My question here is simple: what strain along [010] under uniaxial stress brings the transverse strain of GaIn2P3 (Imm2) to -0.5 %, give or take 0.1 %? To find out, I ran PBEsol+D3 calculations in GPAW 26.7.0. Only the following settings could be computed: -1.6, -0.8, +0.8 and +1.6 %.

At -0.8 %, the result is 0.2 %. So far the value was too high. It is well established that a crystal that is stretched in one direction usually shrinks across it, so the next setting to try was +0.8 %, and it gave -0.2 %. The linear estimate from the last two runs is about +2.00 %. The nearest setting I can use is +1.6 %, which gives -0.5 %. This is within the tolerance, so the search is over.